Selection from crystals of space group Pnnm by minimum optical phonon frequency

To identify which of 10 crystals of space group Pnnm reaches a minimum optical phonon frequency of 72.5 cm⁻¹ within 4.0 cm⁻¹, the minimum optical phonon frequency is calculated candidate by candidate with PBEsol as implemented in the unnamed code. The mean nearest-neighbour distance of each candidate, known from earlier calculations, is listed in the following table.

| candidate | mean nearest-neighbour distance (Å) |
|---|---|
| OsSb2 | 2.62 |
| CaBr2 | 2.87 |
| HfMoN2 | 2.22 |
| MgCl2 | 2.48 |
| Mg2C3 | 1.67 |
| AlSe | 2.44 |
| VMoN2 | 2.09 |
| TiMoN2 | 2.13 |
| FeP2 | 2.21 |
| AlS | 2.30 |

Among crystals of space group Pnnm, a larger mean nearest-neighbour distance has been found in earlier results to go mostly with a lower minimum optical phonon frequency, and the selection was guided accordingly.

A value of 56.4 cm⁻¹ is found for the first candidate, MgCl2.

To raise the result, a crystal with a smaller mean nearest-neighbour distance is selected: AlSe (2.44 Å). Its calculation yields 51.8 cm⁻¹.

The result for AlSe moved away from the target, contrary to the rule of thumb, so the mean nearest-neighbour distance alone does not decide the outcome. The search is nevertheless continued. To raise the result, a crystal with a smaller mean nearest-neighbour distance is selected: AlS (2.30 Å). Its calculation yields 71.4 cm⁻¹.

This crystal meets the target within the tolerance and is thus the one being looked for.